### Matching a wanted minimum direct gap within crystals that contain tin

The task is to find, among 13 crystals that contain tin, a crystal whose minimum direct gap is 1.54 eV within 0.08 eV. Calculations with HSEsol in VASP 6.6.1 treat one candidate after another. The geometries come from an earlier relaxation with r2SCAN+D3(BJ). Each candidate's mean atomic mass is already available, as listed here.

| candidate | structure | mean atomic mass (u) |
|---|---|---|
| Mg2CdSn5O8 | Pm | 55.16 |
| HfSnS4 | P2/m | 70.91 |
| ZnSnN2 | Pna2_1 | 53.03 |
| ZnSn3O4 | Pmm2 | 60.69 |
| CaHg2SnO5 | P3m1 | 71.11 |
| MoSnS4 | P-6m2 | 57.15 |
| ZnCdSnO3 | P4mm | 57.42 |
| SnO | Pmn2_1 | 67.35 |
| ZrSn3Se8 | P-3m1 | 89.93 |
| ZnSnN2 | P2_1/c | 53.03 |
| GeSnBi4Se8 | Cm | 118.50 |
| MgCdSnO3 | P4mm | 50.57 |
| Zr2Sn2Se3S5 | Pm | 68.09 |

For crystals that contain tin, previous calculations show a trend: as the mean atomic mass rises, the minimum direct gap mostly falls. A higher mean atomic mass therefore suggests a smaller minimum direct gap.

The first candidate is SnO, with a minimum direct gap of 2.70 eV. Too high. The next candidate should have a higher mean atomic mass, so we take ZrSn3Se8 (89.93 u). Its result is 0.82 eV. The last value is too low. A lower mean atomic mass points to HfSnS4, at 70.91 u, which gives 1.55 eV. This result lies within the tolerance, which identifies the crystal being searched for.